This memo tracks a search over 14 crystals that contain titanium. Target density: 2.9 g/cm³, within 0.1 g/cm³. Runs use PBE+D3(BJ) in VASP, one crystal at a time. Known mean atomic mass for all candidates:

```
candidate,mean atomic mass (u)
TiTeS (P6_3mc),69
Ti4TeSe6S (P3m1),69
TiSnP2I2 (Pm),80
Ti3SnN4Cl4 (Cmm2),38
CaTiCl2O2 (Pmm2),32
Hf4TiSe10 (C2/m),103
TiPdMoSe6 (Cm),80
TiTeSe (P-3m1),85
TiTaSe2S2 (P3m1),75
ZrHfTiSnS8 (P2/m),58
Ti2WMoS8 (Pmm2),53
Ti5Se8S2 (P-3m1),62
TiSn2Se3S3 (P3m1),69
TiMoTe4 (P2_1/m),109
```

In earlier results for crystals that contain titanium, mean atomic mass and density mostly rise together. A higher mean atomic mass points to a higher density. The next candidate is picked on that basis.

1. We start with Ti3SnN4Cl4. Result: 3.7 g/cm³.
2. Too high. We choose CaTiCl2O2, with a lower mean atomic mass of 32 u. It gives 2.9 g/cm³.

This is the crystal in question, and the search is done.